**Biaxial strain in the (001) plane and the density of Sn4Te2SeS (P2/m)**

Calculations with PBE in GPAW are used to find the biaxial strain in the (001) plane at which Sn4Te2SeS (P2/m) attains a density of 5.806 g/cm³, to within 0.020 g/cm³. Runs can be carried out at -3, -1.5, 0, +1.5 and +3 %, and at no other setting.

The search begins at 0 %, where the result is 5.972 g/cm³. It is known that stretching a crystal usually lowers its density. As the result so far is too high, the search moves to +1.5 %, where the value is 5.889 g/cm³.

A linear estimate from the last two results places the target near +3.0 %. The closest setting available, +3 %, yields 5.807 g/cm³. This value lies within the tolerance of the target, so the search stops here.

The table below collects the runs described above in chronological order.

```
strain (%)  density (g/cm³)
0                     5.972
1.5                   5.889
3                     5.807
```